### Tuning the density of Hf2TiC3 (P-3m1) by biaxial strain in the (0001) plane

For Hf2TiC3 (P-3m1), we look for the biaxial strain in the (0001) plane that brings the density to 10.402 g/cm³, allowing a tolerance of 0.020 g/cm³. Each run is a calculation with PET-OMAD-S in UPET 0.3.1. The calculations are limited to a fixed set of settings, namely -1.5, -0.75, 0, +0.75 and +1.5 %, and no values in between are available.

The first run, at 0 %, gives 10.631 g/cm³. The value so far is too high. Since stretching a crystal usually lowers its density, the next setting should lie on the side this indicates, and so we take +0.75 %, which gives 10.520 g/cm³.

From a linear estimate based on the last two runs, the target should lie near +1.55 %. The run at +1.5 %, as close as the settings allow, gives 10.410 g/cm³. The result is close enough to the target of 10.402 g/cm³, and no further runs are needed.